### TiSiGe (C2/c): the strain along [001] under uniaxial stress needed for a target mean nearest-neighbour distance

For TiSiGe (C2/c), the strain along [001] under uniaxial stress is sought that brings the mean nearest-neighbour distance to 2.5875 Å, within 0.0020 Å, using MACE-MPA-0 calculations in MACE. The accessible settings are limited to -1, 0, +1 and +2 %.

At 0 %, the first run yields 2.6069 Å. So far the result is too high. Because stretching a crystal usually moves its atoms apart, the search moves to −1 %. The result there is 2.5865 Å. The result lies close enough to 2.5875 Å, within the tolerance, and the search is complete. By interpolation, the setting for exactly 2.5875 Å is about −0.95 %.